Problem: which of 9 crystals of space group P3_121 has a band gap of 3.8 eV within 0.2 eV? The band gap is calculated one candidate at a time with r2SCAN in the unnamed plane-wave code.

The volume per atom of each candidate is known from earlier calculations and is listed below.

```
candidate  volume per atom (Å³)
GaPO4                      12.8
GeSe2                      27.4
SiO2                       12.6
CO2                         7.1
Te                         36.4
SnO2                       16.7
GaAsO4                     13.8
CdTe                       31.4
GeO2                       13.6
```

For crystals of space group P3_121, earlier results indicate that the band gap is mostly smaller where the volume per atom is larger. The search uses this as a guide.

The first candidate is GeO2, with a band gap of 4.2 eV. The value is above the target, which calls for a larger volume per atom. GaAsO4, at 13.8 Å³, gives 4.1 eV. The result exceeds the target. The next candidate has a larger volume per atom: SnO2 (16.7 Å³), giving 2.4 eV. For the target of 3.8 eV, the results so far and the search rule place the volume per atom of the wanted crystal between 13.8 Å³ and 16.7 Å³. None of the untried candidates falls within these bounds. The nearest value found was 4.1 eV, for GaAsO4.